Search among 9 crystals that contain cadmium for a shear modulus of 15.3 GPa (tolerance 0.9 GPa). Each candidate run separately, MACE-MPA-0 in MACE 0.3.16.

Known values of mean nearest-neighbour distance from previous calculations, per candidate:

| candidate | mean nearest-neighbour distance (Å) |
|---|---|
| CdCu2GeO4 (P-3m1) | 1.9070 |
| CaZnCd2O4 (P-42m) | 2.1071 |
| ZnCd2HgTe4 (Pm) | 2.7866 |
| ZnCdSn2As4 (I-4) | 2.5639 |
| Cd4SiSnO8 (F-43m) | 1.9628 |
| Mg2ZnCdTe4 (R3m) | 2.7786 |
| Nb4AlCdC2 (P-6m2) | 2.3885 |
| Mg2Zn2CdO5 (Cm) | 2.0137 |
| ZnCd2Se3 (P3m1) | 2.5903 |

Among crystals that contain cadmium, those with a larger mean nearest-neighbour distance have mostly had a lower shear modulus in earlier results, so the search uses mean nearest-neighbour distance as a guide.

Nb4AlCdC2 first. Result 71.7 GPa. Too high, so the search moves to a larger mean nearest-neighbour distance. ZnCd2HgTe4, with 2.7866 Å, gives 14.0 GPa. From the last two results, linearly, target at mean nearest-neighbour distance ≈ 2.7776 Å. Mg2ZnCdTe4 comes closest with 2.7786 Å and gives 13.4 GPa. Away from the target with Mg2ZnCdTe4, contrary to what mean nearest-neighbour distance suggested. Continuing the search. To bring the result up, ZnCd2Se3 is calculated next, with a smaller mean nearest-neighbour distance of 2.5903 Å. It gives 15.2 GPa. This is the crystal sought. Search closed.